To find which of 10 crystals that contain chlorine reaches a Young's modulus of 79.9 GPa (within 2.0 GPa), candidates were run one by one with PET-OMat-S in UPET. Below are the candidates with their mean nearest-neighbour distance, obtained in earlier calculations.

```
candidate     structure  mean nearest-neighbour distance (Å)
Ag3BrCl2           Immm                               2.7955
Ca6As3BrCl2        P31m                               2.8523
Hf2NCl            P-6m2                               2.4244
Mg4Cd2P2ICl5     I4/mmm                               2.6057
BaSrPCl          P4/mmm                               3.1732
Cu3Ag2BrCl4         R3m                               2.4105
TlCl          rock salt                               3.2618
K2Na2PCl         Pmn2_1                               3.0059
Cd4Sb6ICl            C2                               2.8080
YClO             P4/nmm                               2.5329
```

For crystals that contain chlorine, earlier results link a larger mean nearest-neighbour distance to a lower Young's modulus in most cases. The choice of candidates follows that trend.

The first candidate is Hf2NCl, and its Young's modulus comes out as 192.0 GPa. Too high. Moving to a larger mean nearest-neighbour distance, the next candidate is K2Na2PCl (3.0059 Å), which gives 17.2 GPa. Drawing a straight line through the last two points places the target near a mean nearest-neighbour distance of 2.7973 Å. Ag3BrCl2 (2.7955 Å) is nearest among those left and gives 22.4 GPa. Since the result falls short, YClO is chosen for its smaller mean nearest-neighbour distance of 2.5329 Å. Result: 79.0 GPa. This is the crystal the search was looking for, so it ends here.